Search over share of Si replaced by Ge for a target volume per atom of Si (diamond)

At which share of Si replaced by Ge does the volume per atom of Si (diamond) reach 20.028 Å³, within 0.100 Å³? Calculations with LDA in CP2K answer this. Runs are possible only at 0, 25, 50, 75 and 100 %.

The first run is at 75 % and gives 21.187 Å³.

This is too high. One run does not show which way to go, so a second run follows at 100 %. It gives 21.843 Å³.

Joined by a straight line, the last two runs reach the target at about 31 %. So the next run is at 25 %, the nearest setting available. It gives 20.061 Å³.

This is within the tolerance of the target. The search ends with three runs in total.